Which of the 11 crystals of three elements has a mean nearest-neighbour distance of 2.550 Å? A result within 0.020 Å is accepted, and the mean nearest-neighbour distance is obtained for each candidate separately from PET-OMat-S calculations in UPET. For all candidates, the mean atomic mass is known in advance. The values are as follows.

| candidate | structure | mean atomic mass (u) |
|---|---|---|
| NaGaS2 | I-42d | 39.2 |
| Mn2CoSi | F-43m | 49.2 |
| FeAgPd6 | P4/mmm | 100.3 |
| CeNi2Si2 | I4/mmm | 62.7 |
| NbVC | P2/m | 52.0 |
| TiHS2 | Cmcm | 28.2 |
| CoNi2Si6 | P-3m1 | 38.3 |
| CaCu4As2 | R-3m | 63.4 |
| EuCo3Ag2 | P6/mmm | 90.7 |
| TiAl2Ni | Heusler | 40.1 |
| AlGa7Pt4 | Amm2 | 107.9 |

Earlier results for crystals of three elements show that those with a higher mean atomic mass mostly have a larger mean nearest-neighbour distance. This is used to guide the choice of the next candidate.

The first candidate chosen is Mn2CoSi. Its mean nearest-neighbour distance is calculated as 2.438 Å. This is too low, so a crystal with a higher mean atomic mass is taken next: CeNi2Si2, whose mean atomic mass is 62.7 u. It gives 2.482 Å. If the last two results are joined by a straight line, the target corresponds to a mean atomic mass of roughly 83.6 u. Among those not yet calculated, EuCo3Ag2 (90.7 u) is nearest, and the result is 2.673 Å. Drawing a straight line through the two most recent results places the target near a mean atomic mass of 72.7 u. The candidate closest to this is CaCu4As2 (63.4 u), which yields 2.537 Å. This result is within the tolerance of the target, so the search among the crystals is complete.